### The formation energy of crystals that contain molybdenum and the search for a given value

Among 12 crystals that contain molybdenum, I looked for one with a formation energy of −2.37 eV/atom, within 0.06 eV/atom, calculating the formation energy with r2SCAN in VASP 6.6.1 for one candidate at a time. The table below lists the mean atomic mass of each candidate, which was known beforehand:

```
candidate   structure  mean atomic mass (u)
W2Mo2BP          P2_1                   100
Pt2WMo5         P-4m2                   132
Co3Mo           P-6m2                    68
SrMoSnO6         P312                    44
Ru2W3Mo          Amm2                   142
Cu2Ir2W3Mo         Pm                   145
TiIr2Mo5        P-4m2                   114
Rh9Mo           P-6m2                   102
W4Mo3N7          P3m1                    80
NbMoS3         P2_1/m                    57
Ta3Nb4W2Mo       Amm2                   138
ZrMoN2            P-6                    54
```

In earlier results for crystals that contain molybdenum, the mean atomic masses and formation energies mostly rise together, a higher mean atomic mass going with a higher formation energy. I used this when choosing among the candidates. Starting with TiIr2Mo5, I obtained a formation energy of −0.25 eV/atom. The result being too high, the next candidate was SrMoSnO6, which has a lower mean atomic mass (44 u). It gave −2.35 eV/atom. This is the crystal I was looking for, so the search ends here.